This section records a search for the biaxial strain in the (001) plane at which the volume per atom of W3MoSi5Ge3 (P4mm) equals 13.68 Å³ to within 0.04 Å³. All runs used PET-OMAD-S in UPET. Calculations are possible at -1.2, 0, +1.2 and +2.4 % only, and at no other setting.

A first calculation at +2.4 % gives 14.47 Å³. The current value is too high. From physics, stretching a crystal usually gives it more volume. The next setting is therefore +1.2 %, and there the value is 14.19 Å³. Drawing a straight line through the last two points puts the target at about −1.0 %. At −1.2 %, the closest available setting, the result is 13.67 Å³. That result lies close enough to the target of 13.68 Å³, and the search stops after three runs.